Let us find the pressure at which Al2CoRu (Heusler) reaches a lattice parameter a of 5.835 Å, to within 0.008 Å. We try settings one at a time, calculating each with SIESTA 5.4.2 at the PBEsol level. Keep in mind that results can be obtained for 0, 5, 10, 15 and 20 GPa only, so those are the settings we can check.

At 5 GPa, the first calculation gives 5.787 Å. The current value is too low, and pressure usually shortens the lattice parameters. Both together point to 0 GPa as the next setting. Running it gives 5.831 Å. That is close enough to the target of 5.835 Å, and we can stop.